Among 9 crystals that contain aluminium, one with a density of 4.35 g/cm³, within 0.08 g/cm³, is to be found. Candidates are calculated one at a time with PBEsol+D3 in SIESTA.

The candidates, with their known mean atomic mass:

```
candidate,mean atomic mass (u)
Al2HgTe4 (I-4),109
Mg2AlCuSe4 (I-42m),57
Al2O3 (R-3c),20
AlInHgTe4 (I-4),122
AlAgO2 (I-42d),42
GaAlAs2 (Pmn2_1),62
AlCuTe2 (I-42d),86
AlIn2N3 (Cmc2_1),50
AlAgS2 (I-42d),50
```

Previous results for crystals that contain aluminium indicate that a higher mean atomic mass mostly comes with a higher density. Candidates were chosen with this in mind.

First candidate: Al2HgTe4. Result: 5.88 g/cm³.

The result is too high, so a crystal with a lower mean atomic mass is taken next: Mg2AlCuSe4, with 57 u. It gives 4.02 g/cm³.

A straight line through the last two results puts the target at a mean atomic mass of about 66 u. Of those left, GaAlAs2 comes nearest (62 u) and gives 4.49 g/cm³.

The search ends without a match. From the results so far and the rule of the search, the wanted crystal should have a mean atomic mass between 57 u and 62 u, but none of the untried candidates falls in that range. The closest result was that of GaAlAs2, at 4.49 g/cm³.